**Finding the biaxial strain in the (0001) plane that gives Al3InN4 (P6_3mc) the wanted band gap**

For Al3InN4 (P6_3mc), the task is to tune the biaxial strain in the (0001) plane until the band gap is 2.51 eV to within 0.02 eV. The calculations were done with PBEsol in SIESTA. Only 0, +1, +2 and +3 % are available as settings for the runs, so intermediate values can't be checked directly.

At 0 %, the first calculation comes out at 2.77 eV. Since the first run used an extreme setting and its value was too high, the search can only move one way from there. The next run, with +2 %, gave 2.51 eV. That sits within the tolerance of the target, so no further runs are needed. Total: two runs.